**Finding the strain along [010] under uniaxial stress that gives Hf2Ta3C5 (C2/m) a chosen volume per atom**

PBE calculations in GPAW are used to find the strain along [010] under uniaxial stress at which the volume per atom of Hf2Ta3C5 (C2/m) equals 11.541 Å³ to within 0.010 Å³. Runs are available at -3, -2, -1 and 0 % and at no other settings.

At 0 %, the starting point, the calculation yields 11.712 Å³.

The value obtained so far is too high. Since stretching a crystal usually gives it more volume, the next run uses -2 %, which gives 11.547 Å³. With this result inside the tolerance, we stop after two runs.